For TiC (rock salt), the aim is to find the biaxial strain in the plane normal to [001] at which the volume per atom comes to 9.67 Å³ within 0.02 Å³. Calculations with r2SCAN, carried out in the unnamed plane-wave code, settle the matter. Runs are possible at no settings other than -3, -2.5, -2, -1.5, -1 and 0 %, so the question can be answered only to within the spacing of this set.

At 0 %, the starting point, the result is 10.13 Å³.

It is known that stretching a crystal usually gives it more volume. With the current value too high, this fixes the side on which the search must continue, and the run with -1 % returned 9.98 Å³.

On a linear estimate based on the last two runs the target lies at roughly -3.07 %. Of the settings available, -3 % comes closest, and there the result is 9.68 Å³.

The value is within the tolerance, so the search stops at this point.

For reference, the table below lists every run discussed so far, arranged in the sequence in which each was made.

| strain (%) | volume per atom (Å³) |
|---|---|
| 0 | 10.13 |
| -1 | 9.98 |
| -3 | 9.68 |